The task is to determine the pressure that brings the minimum direct gap of MgGeO2 (Amm2) to 1.350 eV ± 0.005 eV, by calculations with PBE in GPAW. The structures used here are those obtained by relaxation with PBEsol. Results can be obtained at 0, 5, 10 and 15 GPa, but not at intermediate settings.

The first run, at 0 GPa, gives 1.435 eV. A value too high at the extreme setting leaves settings on one side only. Of these, 10 GPa comes next. Its result is 1.349 eV. With the target at 1.350 eV, the result falls within the tolerance. The search therefore stops.